Target: a band gap of 2.14 eV, within 0.09 eV, among 11 crystals that contain arsenic. Each candidate is calculated separately with r2SCAN+D3(BJ) in the unnamed code. Earlier calculations give the formation energy of every candidate, listed below.

| candidate | structure | formation energy (eV/atom) |
|---|---|---|
| AgHgAsS3 | Cc | -0.257 |
| Nb2As3P | Cm | -0.670 |
| TaWAs2Cl2 | P-6m2 | -0.105 |
| GaInAsN | Cm | -0.030 |
| MgAs2O6 | C2/m | -1.624 |
| LiAsBr4 | C2/m | -1.051 |
| GaB3AsN3 | Pmm2 | -0.254 |
| AlB3As4 | Imm2 | 0.428 |
| As2Se3 | P2_1/c | -0.134 |
| SrBiAsO6 | P312 | -1.726 |
| Al2AsP | P-4m2 | -0.660 |

Guide for the choice: in earlier results for crystals that contain arsenic, those with a higher formation energy mostly have a smaller band gap.

I started with As2Se3, which gives a band gap of 1.54 eV.

That's too low, so next is a crystal with a lower formation energy: Al2AsP, at -0.660 eV/atom. It gives 1.57 eV.

The result is below the target, so the next candidate should have a lower formation energy. LiAsBr4 has -1.051 eV/atom and comes out at 2.15 eV.

That is the one. Finished after three runs.